### Crystals that contain tin: locating a crystal with a prescribed effective electron mass

To identify a crystal with an effective electron mass of 0.211 mₑ (tolerance 0.010 mₑ) among 11 crystals that contain tin, PBEsol calculations were run in Quantum ESPRESSO for one candidate at a time. Structural relaxation had been carried out beforehand with PBE, and those structures were used without change. For each candidate, the minimum direct gap was already available from earlier calculations and is listed here.

| candidate | minimum direct gap (eV) |
|---|---|
| Si2SnC3 (P3m1) | 2.40 |
| Si2GeSnO8 (C2) | 3.28 |
| Zn2GeSnO6 (R3) | 1.12 |
| Sr2SnPbO6 (I4/m) | 0.69 |
| ZnSnO3 (C2/m) | 0.64 |
| SnO2 (P4_2/nmc) | 0.72 |
| KAgSnF6 (F-43m) | 1.64 |
| SrSnO3 (cubic perovskite) | 1.69 |
| MgSi2SnO7 (C2) | 3.24 |
| Sr2HfSnO6 (I4/m) | 3.80 |
| SnSiO4 (F-43m) | 2.76 |

For crystals that contain tin, previous results indicated that a larger minimum direct gap was mostly accompanied by a larger effective electron mass. This trend was used to choose the next candidate.

The search began with Si2GeSnO8, which gave 0.638 mₑ.

As the last result was too high, the search moved to a smaller minimum direct gap and took ZnSnO3 (0.64 eV), giving 0.204 mₑ.

This crystal met the requirement, and the search ended after two runs.